### Searching among crystals that contain aluminium for a target formation energy

Using AM05 in SIESTA, we compute the formation energy of 14 crystals that contain aluminium one by one until a candidate reaches −0.839 eV/atom within 0.100 eV/atom. We list the mean nearest-neighbour distance of all candidates, taken from earlier calculations, in the table below.

| candidate | structure | mean nearest-neighbour distance (Å) |
|---|---|---|
| Al4Ni3Ag | P4/mmm | 2.501 |
| Al2CuAg2 | Immm | 2.660 |
| Al2In6SbAs7 | Amm2 | 2.571 |
| Al2Ga5InSb2P6 | Pm | 2.426 |
| LaAl3Au | I4mm | 2.668 |
| Al2CuRh | Heusler | 2.576 |
| Al4Ni3Ru | P4/mmm | 2.497 |
| Mg4Al6SO12 | I-43m | 1.848 |
| AlInO3 | R3m | 1.949 |
| AlGaSbAs | P3m1 | 2.525 |
| Y2Al3N5 | R-3m | 2.168 |
| Al5AuS8 | F-43m | 2.354 |
| ScAlO3 | R-3c | 1.915 |
| CaAl2Si2 | P-3m1 | 2.602 |

For crystals that contain aluminium, a larger mean nearest-neighbour distance mostly goes with a higher formation energy in earlier results. We use this trend to choose the next candidate.

For Al2CuRh, the first candidate, the calculation gives −0.625 eV/atom.

Since the result is too high, the next candidate has a smaller mean nearest-neighbour distance. Al4Ni3Ag (2.501 Å) gives −0.478 eV/atom.

With Al4Ni3Ag, the value moves the wrong way, which shows that factors besides the mean nearest-neighbour distance matter. We proceed with further candidates. A smaller mean nearest-neighbour distance should lower the result, so we calculate Al2Ga5InSb2P6, with 2.426 Å, and find −0.259 eV/atom.

The rule of thumb fails for Al2Ga5InSb2P6, whose result lies further from the target. The mean nearest-neighbour distance alone thus does not determine the result, and we continue. Since the result is too high, the next candidate has a smaller mean nearest-neighbour distance. Al5AuS8 (2.354 Å) gives −0.903 eV/atom.

The crystal thus meets the target of −0.839 eV/atom, and no further candidate is needed.